### Progress on screening crystals of space group P4/nmm by maximum atomic spin moment

We have 8 crystals of space group P4/nmm and want one whose maximum atomic spin moment is 3.888 μB, give or take 0.080 μB. The maximum atomic spin moment is calculated with r2SCAN in the unnamed code, one candidate at a time. The crystal structures were relaxed beforehand with PBEsol. From previous calculations we know the density of states near the Fermi level for every candidate. Here they are:

| candidate | DOS within 0.2 eV of the Fermi level (states/eV per atom) |
|---|---|
| LiMnBi2 | 0.6 |
| NaMnP | 0.6 |
| MnCdBi2 | 0.6 |
| YMnSi | 0.5 |
| ThCo2As2 | 0.4 |
| SmCoAsF | 1.2 |
| YMnAl | 0.5 |
| CaMnBi2 | 0.6 |

In earlier results for crystals of space group P4/nmm, those with a higher density of states near the Fermi level have tended to show a larger maximum atomic spin moment, and we use that to choose the next candidate. Starting with SmCoAsF, we get a maximum atomic spin moment of 5.454 μB. The value is too high, so we went for LiMnBi2, which has a lower density of states near the Fermi level of 0.6 states/eV per atom. It gives 3.932 μB. This is the one we were looking for, found after two runs.